At which isotropic strain does AlN (wurtzite) have a band gap of 4.0 eV, within 0.1 eV? We answer this question with PBE calculations in the unnamed code. For this question, the available settings are -3, -2.4, -1.8, -1.2, -0.6 and 0 %, and we cannot compute any values in between.

At -0.6 %, our first run yields 4.2 eV. We are above the target but cannot yet tell which way to go, so we run at 0 % as well. This gives 4.0 eV. With 4.0 eV at 0 %, the search reaches its target. It needs two runs.